The task was to find the biaxial strain in the (0001) plane that brought the volume per atom of Al2O3 (R3m) to 9.045 Å³, within 0.010 Å³. Each run was an LDA calculation done in GPAW. We restricted ourselves to -0.75, 0, +0.75 and +1.5 %, because no calculations could be carried out at any other setting.

The first run, at −0.75 %, gave 8.843 Å³. We were too low at this stage. Since stretching a crystal usually gives it more volume, we moved to +0.75 %, on the side that should correct this. That run gave 9.041 Å³. With 9.041 Å³ at +0.75 %, we had reached the target of 9.045 Å³. The search took two runs.